# Reaching a wanted mean nearest-neighbour distance in ZrTiO4 (I-4m2) by adjusting the biaxial strain in the (001) plane

Using LDA in VASP, we search for the biaxial strain in the (001) plane at which the mean nearest-neighbour distance of ZrTiO4 (I-4m2) equals 1.9627 Å to within 0.0008 Å. Here the choice is limited: a run can be performed at -1, 0, +1 and +2 %, and at no other setting.

Our first run is made at 0 % and returns 1.9649 Å.

We know that stretching a crystal usually moves its atoms apart. With the current value too high, this points us toward -1 %, and the run there gives 1.9609 Å.

No available setting meets the target of 1.9627 Å. It lies between the results for -1 % and 0 %, which are neighbours, but both miss the tolerance. Of these, -1 % comes closest with 1.9609 Å, and linear interpolation places the target at about -0.6 %.